The question is which thickness of a film with (001) faces brings the work function of In (bcc) to 3.939 eV, within 0.010 eV. It is answered with r2SCAN+D4 in VASP 6.6.1. Values are available at 5.6, 7.4, 9.3 and 11.2 Å. Other settings have no entries.

At 9.3 Å, the first run gives 3.973 eV. Too high. A single run gives no direction, so we try 5.6 Å. The result is 4.246 eV. The last step led away from the target. We turn back and run at 11.2 Å. This gives 3.942 eV. The target is met within the tolerance. The search ends after three runs.

All runs from this search are listed below in the order they were made.

| thickness (Å) | work function (eV) |
|---|---|
| 9.3 | 3.973 |
| 5.6 | 4.246 |
| 11.2 | 3.942 |